### Candidate search for a given density among crystals that contain tungsten

Which of 12 crystals that contain tungsten has a density of 9.9 g/cm³, within 0.2 g/cm³? The density is calculated with r2SCAN+rVV10 in VASP 6.6.1 for one candidate at a time. Known mean atomic mass for all candidates:

```
candidate         mean atomic mass (u)
WMo3Te7Se (Pm)                   120.3
Pt3Ir5WMo7 (Pm)                  150.1
WMoSe3S (P3m1)                    91.5
HfWSe2S2 (P3m1)                   97.4
ZnWPb2O6 (Fm-3m)                  76.0
W2Si3Ge (Amm2)                    87.4
Pt3WSi4 (Pm)                     110.2
WMoO6 (Pmn2_1)                    47.0
WMoSe4 (P3m1)                     99.3
W4Se7S (P3m1)                    110.0
W3MoS8 (P-6m2)                    75.3
W2Se3S (Pmn2_1)                  106.1
```

Guide for the choice: in earlier results on crystals that contain tungsten, those with a higher mean atomic mass mostly had a higher density. The first candidate is Pt3Ir5WMo7, with a density of 16.8 g/cm³. Too high. Next is W2Si3Ge, with the lower mean atomic mass of 87.4 u, giving 10.6 g/cm³. The last two results, joined by a straight line, place the target near a mean atomic mass of 80.3 u. ZnWPb2O6, with 76.0 u, is closest of those left. Result: 10.0 g/cm³. This is the crystal that was sought. The search ends.